For MgO (P6_3/mmc), the pressure is changed until the minimum optical phonon frequency is 275.9 cm⁻¹, within 0.7 cm⁻¹. All runs are done with SevenNet-0 in SevenNet 0.13.0. Only the values 0, 4, 8, 12 and 16 GPa can be sampled in the calculations.

The first run, at 0 GPa, gives 271.3 cm⁻¹. Run one used the outermost setting, and the value came out too low. The remaining settings are all on one side. The search moved to 8 GPa. This run gave 278.9 cm⁻¹. A straight line through the last two runs reaches the target at about 4.8 GPa. The nearest available setting is 4 GPa, which gives 275.5 cm⁻¹. This is within the tolerance of the target. The search ends here.